**Screening crystals that contain nitrogen for a chosen minimum direct gap**

The task is to find which of 11 crystals that contain nitrogen has a minimum direct gap of 1.67 eV, within 0.08 eV. The minimum direct gap is calculated for one candidate at a time, with LDA in CP2K. The table shows the mean nearest-neighbour distance for each candidate. These values were obtained in earlier calculations.

```
candidate  structure  mean nearest-neighbour distance (Å)
ScGaN2        Pmc2_1                                1.967
Mg2ZnC3N6       C2/m                                1.461
Ga4N3F3           C2                                1.940
Zn2SiGeN4         Pc                                1.816
AlGaInN3        P2_1                                1.930
ScAlIn4N6       P3m1                                2.057
GaInB2N4        Amm2                                1.716
Al2GaN3         P3m1                                1.883
AlIn3N4        Pm-3m                                2.260
MgZnBrN          R3m                                2.279
InAlN2        Pca2_1                                1.939
```

The choice of candidates is guided by earlier results. For crystals that contain nitrogen, those with a larger mean nearest-neighbour distance mostly have a smaller minimum direct gap.

A first calculation for Al2GaN3 yields a minimum direct gap of 3.23 eV.

This is above the target. The next crystal is AlIn3N4, whose mean nearest-neighbour distance of 2.260 Å is larger. It gives 1.72 eV.

The tolerance is met. The search ends after two runs.